Using PBE in the unnamed code, we calculate the formation energy of 14 crystals that contain tungsten one by one until one reaches -0.3935 eV/atom within 0.0700 eV/atom. Earlier calculations have already provided the volume per atom of every candidate:

| candidate | volume per atom (Å³) |
|---|---|
| HfCo2WO8 (Amm2) | 13.99 |
| TaNb3W4Mo4 (Cm) | 16.60 |
| Zr3WO8 (P1) | 11.64 |
| VWMoSi6 (Fmm2) | 13.39 |
| Ta2W3 (Fmmm) | 16.83 |
| TaWSi2 (P-6m2) | 15.59 |
| NbW (Cmmm) | 16.95 |
| TaW (Cmmm) | 17.02 |
| WSiGe (Pmmn) | 14.55 |
| TiWCN (P3m1) | 10.31 |
| VW2N3 (Amm2) | 9.81 |
| WMoSi4 (Cmmm) | 13.63 |
| TaWCN (Pmm2) | 10.77 |
| AlW2 (P4_2/mnm) | 15.41 |

Among crystals that contain tungsten, a larger volume per atom has mostly gone with a higher formation energy in earlier results, and the choice follows this.

TaWSi2 comes first and gives -0.1722 eV/atom. The result is above the target, so the next candidate has a smaller volume per atom. WSiGe, at 14.55 Å³, gives -0.1155 eV/atom. With WSiGe, the value moved away from the target despite the guide, so volume per atom does not account for everything. Further candidates follow. Since the value is too high, we pick WMoSi4, whose volume per atom is smaller at 13.63 Å³. The result is -0.4188 eV/atom. That matches the target of -0.3935 eV/atom, so this crystal is the one sought. The search ends after three runs.